To find the pressure at which ScP2S4I (P4/mmm) has a lattice parameter c of 9.834 Å, within 0.030 Å, a series of PBEsol calculations was run in VASP. Runs can be performed at 0, 1.5, 3, 4.5 and 6 GPa, and at no settings in between.

We start at 0 GPa, where the calculation yields 9.945 Å. At this point the result is too high. It is known that pressure usually shortens the lattice parameters. This points the search toward 1.5 GPa, where the value is 9.838 Å. Since this falls within the tolerance, the search is finished.